Target: an ionisation energy of 6.717 eV, within 0.070 eV. The candidates are 12 films that contain indium. Their ionisation energy is calculated one by one with LDA in SIESTA. The structures used here come from an earlier relaxation with PBEsol.

Earlier calculations give the band gap of each candidate. The table lists them.

```
candidate,crystal structure,film,band gap (eV)
ScGa2InN4(11-20),P3m1,8.4 Å,1.37
ScInO3(0001),R-3,14.4 Å,2.99
InF3(11-20),R-3c,5.4 Å,3.23
YInTeSe(11-20),R3m,8.4 Å,0.86
InTlSe2(101),I4/mcm,7.8 Å,1.28
InGaZnO4(11-20),R3m,8.3 Å,1.46
TaInO4(001),P2/c,7.8 Å,2.52
InAlN2(11-20),R3m,9.9 Å,1.01
Ga3In2P5(11-20),R3m,5.9 Å,0.43
In3Sb2As(11-20),P3m1,4.5 Å,1.25
GaInP2(11-20),P3m1,4.0 Å,1.81
AlInTeC(11-20),R3m,7.7 Å,0.98
```

The candidates are films that contain indium. For such films that contain indium, earlier results link a larger band gap with a higher ionisation energy in most cases. The choice relies on this link.

YInTeSe(11-20) is calculated first. Its ionisation energy is 4.279 eV.

This lies below the target. The search moves to a larger band gap. The candidate is TaInO4(001) (2.52 eV), and it gives 6.718 eV.

TaInO4(001) gives 6.718 eV. That meets the target of 6.717 eV. The search took two runs.